### Matching a wanted effective electron mass within crystals that contain magnesium

We want a crystal with an effective electron mass of 0.187 mₑ, give or take 0.040 mₑ, from a set of 11 crystals that contain magnesium. Each candidate gets its own PBEsol calculation in VASP. From earlier calculations, we already know the band gap of every candidate. The table lists them.

| candidate | structure | band gap (eV) |
|---|---|---|
| KLuMgH6 | P3m1 | 1.30 |
| MgCr2O4 | I4_1/amd | 1.37 |
| MgCdSeS | Pc | 1.61 |
| Mg2AlInP2O10 | P2_1 | 3.80 |
| MgCdHF3 | Cmcm | 4.14 |
| K4Mg4SbAs3 | I4mm | 1.17 |
| MgZn3Te2Se2 | P3m1 | 0.40 |
| Mg3TeO6 | R-3 | 3.06 |
| La2MgTiO6 | P2_1/c | 3.24 |
| Mg2ScAl3O8 | R-3m | 4.46 |
| Mg5Se4S | I-4m2 | 2.59 |

In earlier results for crystals that contain magnesium, the effective electron mass was mostly larger where the band gap was larger. This helps decide which candidate to try.

We start with MgZn3Te2Se2 and get 0.092 mₑ. That is below the target. A crystal with a larger band gap should help, so K4Mg4SbAs3 (1.17 eV) is next, giving 0.142 mₑ. Drawing a straight line through the last two results, the target should lie near a band gap of 1.86 eV. The closest remaining candidate is MgCdSeS (1.61 eV), which gave 0.169 mₑ. This is the one. No further candidates are needed.